## Finding the pressure that gives Te2C (P4_2/mnm) a chosen volume per atom

For Te2C (P4_2/mnm), we search for the pressure that gives a volume per atom of 34.90 Å³ within 0.50 Å³. The calculations use HSE06+D3 in VASP. The available settings are 0, 0.5, 1, 1.5 and 2 GPa, and no others.

The search begins at 0 GPa, where the result is 40.35 Å³.
So far the result is too high, and pressure lowers the volume per atom. The search therefore continues with 0.5 GPa and obtains 36.23 Å³.
The result approaches the target but does not reach it. A run further on, at 1 GPa, gives 33.95 Å³.
The target of 34.90 Å³ lies between the results for 0.5 GPa and 1 GPa, two neighbouring settings, but neither result falls within the tolerance. The closer of the two is 1 GPa, with 33.95 Å³. A straight line between both results reaches the target at about 0.79 GPa.